Calculations with CHGNet 0.3.0, performed in the chgnet package, are used to determine the biaxial strain in the (001) plane at which the mean nearest-neighbour distance of ZrTiNbN3 (Imm2) equals 2.1643 Å to within 0.0010 Å. Calculations are available only at the following settings: -2.4, -1.6, -0.8 and 0 %.

A first calculation is made at 0 % and returns 2.1845 Å. So far the value is too high. It is known that stretching a crystal usually moves its atoms apart. The search therefore moves to -1.6 %, and the result is 2.1749 Å. The direction of the last step was correct, but its size was insufficient. At -2.4 %, further along, the result is 2.1647 Å. This value satisfies the tolerance, and the search therefore ends.